For TiWO4 (I-4m2), the aim is an in-plane stress of −15.470 GPa, within 1.000 GPa. The biaxial strain in the (001) plane is varied, and each setting is calculated with PBE in Quantum ESPRESSO 7.5. The accessible settings are limited to -2, -1, +1 and +2 %.

The search begins at +1 %, which yields 6.144 GPa.

Because more stretching needs more tensile stress, the search can respond to a value that is too high in a definite way. It continues with −1 %. That run gives −7.150 GPa.

Fitting a straight line through the last two runs suggests about −2.3 %. At −2 %, the nearest available setting, the value is −15.314 GPa.

With this value the target is reached within the tolerance. The search is complete.